Here's the question: at which biaxial strain in the (0001) plane does the mean nearest-neighbour distance of LiNbO3 (R-3c) reach 1.9926 Å, to within 0.0060 Å? We answer it with PBEsol calculations in ABINIT. Our options for the calculation are -3, -1.5, 0, +1.5 and +3 %. Any answer has to be one of these.

At 0 %, the first calculation comes out at 1.9682 Å. We are too low at this point. The physics helps here: stretching a crystal usually moves its atoms apart. So we move to +3 %, and that gives 2.0074 Å. Put a straight line through the last two results and it crosses the target around +1.9 %. The closest setting on offer is +1.5 %, which gives 1.9916 Å. Close enough to 1.9926 Å, and the search ends after three runs.